### Screening crystals with the rock-salt structure by Debye temperature

Among 12 crystals with the rock-salt structure, you look for a Debye temperature of 516 K, with a tolerance of 10 K. The calculations run one by one in UPET with PET-MAD-S 1.6. You start from the known mean atomic masses of the candidates, listed below.

\begin{tabular}{lr}
\hline
candidate & mean atomic mass (u) \\
\hline
PbSe & 143.1 \\
SnS & 75.4 \\
LaO & 77.5 \\
YS & 60.5 \\
TiAs & 61.4 \\
NiO & 37.3 \\
YN & 51.5 \\
NaH & 12.0 \\
VN & 32.5 \\
YP & 59.9 \\
LaAs & 106.9 \\
LiBr & 43.4 \\
\hline
\end{tabular}

Earlier results for crystals with the rock-salt structure show that a higher mean atomic mass mostly goes with a lower Debye temperature. We use this to choose the next candidate.

First you compute PbSe and get 177 K.

The result lies below the target. You move to a lower mean atomic mass and pick TiAs (61.4 u), which yields 446 K.

A straight line through the two latest results reaches the target at a mean atomic mass of about 40.1 u. The best match left is NiO (37.3 u), and it yields 429 K.

The rule of thumb fails for NiO, whose result lies further from the target. Other factors besides the mean atomic mass matter, and the search continues. To raise the value, you take NaH, with a lower mean atomic mass (12.0 u), and obtain 518 K.

That matches the target of 516 K, and the search ends after four runs.